Which of these 12 crystals of three elements reaches a minimum direct gap of 2.744 eV (within 0.100 eV)? We check one candidate after another with HSE06 calculations in VASP 6.6.1. We relaxed the structures with PBE first and then ran the calculations on them. We already have the mean atomic mass for each candidate, so we list it here:

| candidate | mean atomic mass (u) |
|---|---|
| Sc2CdS4 (spinel) | 47.2 |
| Y2ZnSe4 (spinel) | 79.9 |
| LiInTe2 (R3m) | 94.2 |
| Si5GeC6 (P3m1) | 23.8 |
| B2PN (P-4m2) | 16.7 |
| LuNbO4 (Cmmm) | 55.3 |
| CsInCl2 (Cmcm) | 79.7 |
| KTaO3 (cubic perovskite) | 53.6 |
| ZrGeO4 (Cmmm) | 38.0 |
| K3Cd2Cl7 (I4/mmm) | 49.2 |
| GaAl3N4 (P3m1) | 25.8 |
| AlPO4 (P3_221) | 20.3 |

In earlier results for crystals of three elements, the crystals with a smaller minimum direct gap were mostly the ones with a higher mean atomic mass, so we use the mean atomic mass to guide the search.

1. First up is KTaO3, with a minimum direct gap of 4.085 eV.
2. That is too high. The next candidate, CsInCl2, has a higher mean atomic mass (79.7 u) and gives 2.691 eV.

This crystal meets the target of 2.744 eV within the tolerance, and the search ends.